Target: a density of 8.405 g/cm³, within 0.400 g/cm³, among 14 crystals of three elements. Candidates were calculated one by one with PW91 in VASP 6.6.1.

Known values of the mean atomic mass for the candidates are as follows.

```
candidate  structure  mean atomic mass (u)
VCr2O4        spinel                    31
MoS2O9          Cmmm                    25
Ti4ZnAu         C2/m                    76
TaNbC2          R-3m                    74
AgPt3B        P6/mmm                   141
Re2MoO9         Cmmm                    51
TiTaMo10      I4/mmm                    99
CaCoO2        P4/mmm                    33
LaTaO4         P-4m2                    64
LiPt3B        P6/mmm                   121
ScTaO4         P-4m2                    48
TiMoC2          P3m1                    42
LiNbF6           R-3                    27
SnPbTe2       P4/mmm                   145
```

Earlier results for crystals of three elements suggest that the density is mostly higher where the mean atomic mass is higher, and the search uses this as a guide.

For TaNbC2, the first candidate, the density is 10.861 g/cm³. The value is too high, so the next candidate, ScTaO4, has a lower mean atomic mass (48 u). It yields 7.426 g/cm³. The last two results, taken on a straight line, point to a mean atomic mass near 55 u. Next is Re2MoO9, closest at 51 u. It gives 5.610 g/cm³. Re2MoO9 does not follow the rule of thumb: its result lies further from the target, so the mean atomic mass alone is not enough. We continued. Since the value falls short, we chose LaTaO4, with a higher mean atomic mass of 64 u, and obtained 8.322 g/cm³. This is the crystal sought, so the search ends here.